Adjusting the biaxial strain in the (001) plane to bring Si2N2O (Cmc2_1) to a target band gap

Si2N2O (Cmc2_1): which biaxial strain in the (001) plane gives a band gap of 5.033 eV, to within 0.030 eV? Calculations with PBE+D3(BJ) in SIESTA 5.4.2 should answer this. Possible settings for the runs: 0, +1, +2 and +3 % only.

Began at +1 % and got 5.208 eV.

The value is too high, but a single run gives no direction. Tried +2 % next and got 5.028 eV.

Inside the tolerance, so search finished. Total: two runs.